I looked for a crystal with an elastic constant C33 of 91.2 GPa, within 3.0 GPa, among 10 crystals that contain zinc, working through them one at a time with PBEsol in VASP. The table below lists the formation energy of each candidate, taken from earlier calculations.

```
candidate           formation energy (eV/atom)
MgZnTe2 (P-4m2)                         -0.591
Zn2CdSe3 (I-4m2)                        -0.618
RbZn4As3 (P4/mmm)                       -0.260
ZnHg2Te3 (I-4m2)                        -0.218
MgZnSe2 (P-4m2)                         -0.929
ZnS (R3m)                               -0.814
Rb2MgZnF6 (P4/mmm)                      -2.921
Mg3ZnSe4 (P-6m2)                        -0.999
MgZnS2 (P-4m2)                          -1.103
ZnIn2Se4 (P-42m)                        -0.558
```

For crystals that contain zinc, earlier results show the formation energy and elastic constant C33 mostly move in opposite directions: where the formation energy is higher, the elastic constant C33 is mostly lower. That guided the choice.

1. The first candidate was MgZnTe2, with an elastic constant C33 of 59.3 GPa.
2. This was too low, which called for a lower formation energy. I chose MgZnS2 at -1.103 eV/atom, and the result was 90.5 GPa.

That matches 91.2 GPa, so this crystal is the one the search was after.